Searching crystals that contain scandium for a target volume per atom

Which of 11 crystals that contain scandium has a volume per atom of 10.1 Å³, within 0.2 Å³? We calculate the volume per atom for one candidate at a time, with SevenNet-l3i5+D3(BJ) in SevenNet. For all candidates the mean atomic mass is known in advance. Here it is:

```
candidate,mean atomic mass (u)
Sr2ScBiO6 (C2/c),52.52
Sc2TaNbO8 (Cm),40.98
ScAl2BiO6 (I-42m),40.39
Sc2InN3 (P3m1),41.13
ScInO3 (R-3),41.55
ScAlCu2O4 (C2/m),32.88
ScAlO3 (R3m),23.99
ScInCu2O4 (C2/m),43.86
Sc2AlN3 (I4/mmm),26.49
YScF6 (C2),30.98
YScAl2N4 (P4mm),30.48
```

Earlier results for crystals that contain scandium show that those with a higher mean atomic mass mostly have a larger volume per atom. We use this to guide the choice. First we calculate Sr2ScBiO6. We get 14.1 Å³. The result lies above the target. The next candidate needs a lower mean atomic mass. We take ScAl2BiO6 (40.39 u) and get 10.0 Å³. That matches the target of 10.1 Å³, and we stop here after two runs.